Which share of Si replaced by Ti brings the density of SiC (zinc blende) to 3.298 g/cm³, within 0.040 g/cm³? PBEsol calculations in Quantum ESPRESSO 7.5 give the answer. We can run at 0, 25, 50, 75 and 100 % only.

Starting at 0 % gives 3.222 g/cm³. The opening run took the outermost setting and fell short of the target. This leaves a single direction open. Moving to 25 % gives 3.410 g/cm³. The results for 0 % and 25 % lie on either side of the target 3.298 g/cm³, but neither is within tolerance. The closest is 0 % at 3.222 g/cm³. A straight line between the two results reaches the target at about 10 %.